### Control of band gap in BaSb2O6 (P-31m) by biaxial strain in the (0001) plane

We determine, with PBE calculations in FLEUR MaX-R8.1, the biaxial strain in the (0001) plane that brings the band gap of BaSb2O6 (P-31m) to 3.08 eV within 0.03 eV. Calculations are available only at -1.2, 0, +1.2 and +2.4 %.

At 0 %, the first run yields 2.90 eV. The result is too low. With only one point the direction is unknown, so the next run is at -1.2 %, giving 3.10 eV. With this result inside the tolerance, the search is complete after two runs.